This search looked for a band gap of 0.520 eV, within 0.080 eV, among 11 crystals of space group C2/m. The band gap was computed candidate by candidate with rev-vdW-DF2 in CP2K 2026.2. Structure relaxation had been done earlier with PBE+D3(BJ).

For all candidates, the mean atomic mass was known beforehand:

\begin{tabular}{lr}
\hline
candidate & mean atomic mass (u) \\
\hline
PtSnS4 & 74 \\
NbTe2 & 116 \\
Pt2SnSe6 & 109 \\
Pt3SnSe8 & 111 \\
Ta2PdS6 & 73 \\
ZrHfS4 & 66 \\
CdAsTe3 & 114 \\
Hf2TiS6 & 66 \\
ZrHfN2Cl2 & 61 \\
Li2Nb4O11 & 33 \\
As2Se3 & 77 \\
\hline
\end{tabular}

The choice of candidates followed a trend seen in earlier results for crystals of space group C2/m: where the mean atomic mass was higher, the band gap was mostly smaller.

1. Candidate 1, ZrHfN2Cl2, gave a band gap of 1.949 eV.
2. The result lay above the target. The next candidate, Pt3SnSe8, had a higher mean atomic mass (111 u) and gave 0.000 eV.
3. Below target, so the search moved to a lower mean atomic mass: Pt2SnSe6 (109 u) gave 0.154 eV.
4. Too low. A lower mean atomic mass was sought, and As2Se3, at 77 u, gave 0.518 eV.

This was the crystal sought, and the search for 0.520 eV ended after four runs.